At which biaxial strain in the (0001) plane does the density of ZrHfSnS6 (P3m1) come to 4.82 g/cm³, within 0.01 g/cm³? This is answered with calculations in VASP 6.6.1, using PBE+D3(BJ). The only settings that can be computed are -2, -1, 0, +1 and +2 %.

The first run is at −1 %. It gives 4.96 g/cm³. The current value is too high. From physics, stretching a crystal usually lowers its density. The search therefore moves to +1 %. This run gives 4.82 g/cm³. That meets the target of 4.82 g/cm³. No further runs are needed.